Goal: find the share of Cu replaced by Fe at which the volume per atom of PdCu3N (Pm-3m) reaches 11.740 Å³, within 0.008 Å³. Calculations with PBE in VASP answer this. The settings open to us are limited to 0, 33.3, 66.7, 83.3 and 100 %.

The first run, at 0 %, gives 11.764 Å³.
33.3 % comes next, because the first run, made at an extreme setting, gave too high a value and left settings on one side only. Result: 11.743 Å³.
Target reached within the tolerance after two runs, so no further runs are needed.